The ionisation energy of Bi2TeSe2 (single layer) is to be brought to 6.03 eV, within 0.02 eV, by choosing the share of Bi replaced by Sb. The calculations use VASP 6.6.1 with HSE06. Relaxation of the crystal structures had been done with PBE before the present calculations. Calculations can be done at 0, 33.3, 50, 83.3 and 100 % and at no other setting.

The first run, at 33.3 %, gives 6.07 eV. The value is too high. Since a single run does not show the direction, a second one follows at 50 % and gives 6.02 eV. This is within the tolerance, and the search ends.